Goal: among 16 crystals that contain magnesium, find one whose band gap is 0.87 eV within 0.10 eV. Calculations use PBEsol in FLEUR, one crystal at a time. The structures were relaxed beforehand with PBE. We already have the mean atomic mass for each crystal, listed below.

| candidate | structure | mean atomic mass (u) |
|---|---|---|
| MgCdSe2 | P3m1 | 73.7 |
| PrMg3 | Fm-3m | 53.5 |
| MgZnO2 | R3m | 30.4 |
| MgZnSe2 | P6_3mc | 61.9 |
| Sr2Li2Mg2O5 | P-3m1 | 28.9 |
| NaMgSb | P4/nmm | 56.4 |
| MgTiO3 | R-3 | 24.0 |
| MgZnPbN2 | P2/c | 65.0 |
| Mg4SnPbO8 | F-43m | 39.4 |
| MgCuO2 | R-3m | 30.0 |
| MgBe3O4 | P3m1 | 14.4 |
| MgS | P6_3mc | 28.2 |
| MgTiO3 | R3c | 24.0 |
| SrMg2N2 | P-3m1 | 32.8 |
| PrMgCd2 | Heusler | 97.5 |
| MgPbSe2 | R-3m | 97.4 |

We use a trend from earlier results for crystals that contain magnesium: where the mean atomic mass is higher, the band gap is mostly smaller.

First candidate: PrMg3, with 0.00 eV. That falls short. A lower mean atomic mass should help, so we take Mg4SnPbO8 with 39.4 u. It yields 0.90 eV. This is the crystal we wanted. We stop here.